This search finds the biaxial strain in the (001) plane that brings the strain normal to the plane of CaLa2S4 (I-42d) to 0.7 %, with a tolerance of 0.1 %. All runs were done with PBEsol in the unnamed plane-wave code. For this question, the choice is limited to -2, -1, +1 and +2 %, since those are the only settings at which runs are possible.

We start at +2 %. This gives -1.3 %.

The current value is too low, and a crystal that is stretched in a plane usually gets thinner across it. This points to +1 % as the next setting. The run gives -0.7 %.

From a linear estimate through the last two points, the target should be reached at roughly -1.3 %. Running at the nearest setting, -1 %, gives 0.7 %.

This falls inside the tolerance, so no further runs are needed. In total the search took three runs.